For TaInO4 (P2/c), the aim is a band gap of 5.502 eV within 0.004 eV, reached by varying the strain along [100] under uniaxial stress. The runs use HSE06@PBE in GPAW. Before these calculations, the structures had been relaxed using PBEsol. Calculations are available only at the settings -3, -2, -1 and 0 %.

The search begins at 0 %, where the result is 5.464 eV. The value from the first run, made at the end of the available range, is too low. The search accordingly moves to the settings that remain on one side, beginning with -1 %, which gives 5.500 eV. With the result inside the tolerance, the search is complete after two runs.